Among 10 crystals of four elements, we look for one with a volume per atom of 20.255 Å³, to within 0.800 Å³. Each candidate is calculated in turn, with PET-OMat-S in UPET.

The table below gives the mean atomic mass of each candidate, which is known beforehand.

| candidate | mean atomic mass (u) |
|---|---|
| CsLiCdF4 (P4/mmm) | 46.89 |
| HfTiPb2O6 (R3m) | 73.68 |
| KGdIr2S6 (P4/mmm) | 77.31 |
| ZrSiGeO6 (P2) | 31.99 |
| ScMnCoMo (P4mm) | 63.69 |
| AlGaIn2Sb4 (P3m1) | 101.67 |
| Zn3HgTe2Se2 (Pmm2) | 101.23 |
| Al4CoNi2Ru (R-3m) | 48.16 |
| Ta4Al8Cu3Pt (Immm) | 82.84 |
| Cs2Ge2Br3Cl3 (P-4m2) | 75.71 |

We can use a trend from earlier results. For crystals of four elements, the volume per atom is mostly larger where the mean atomic mass is higher.

The first candidate, Zn3HgTe2Se2, comes out at 28.245 Å³.

Since the result is above the target, we pick KGdIr2S6, with a lower mean atomic mass of 77.31 u. Result: 20.368 Å³.

This is the crystal we were looking for, found after two runs.